Among 11 crystals of the CsCl type, we want the one whose volume per atom lies within 0.40 Å³ of 13.64 Å³. We calculate the volume per atom for one candidate at a time with MACE-MPA-0, using MACE.

The table below gives the known mean atomic mass of each candidate.

```
candidate  mean atomic mass (u)
MnMo                         75
GdMn                        106
MgAu                        111
BePd                         58
CrMo                         74
LuMg                        100
TiIn                         81
FeW                         120
TiPd                         77
RhRu                        102
VCr                          51
```

For crystals of the CsCl type, previous results indicate that the volume per atom mostly rises with the mean atomic mass: a higher mean atomic mass tends to mean a larger volume per atom. The choice of candidate follows this trend.

First up is BePd, with a calculated volume per atom of 11.33 Å³. Since the value is too low, the next choice is CrMo, whose mean atomic mass of 74 u is higher. It yields 13.71 Å³. That meets the requirement, and this crystal is the one the search was after. The search took two runs.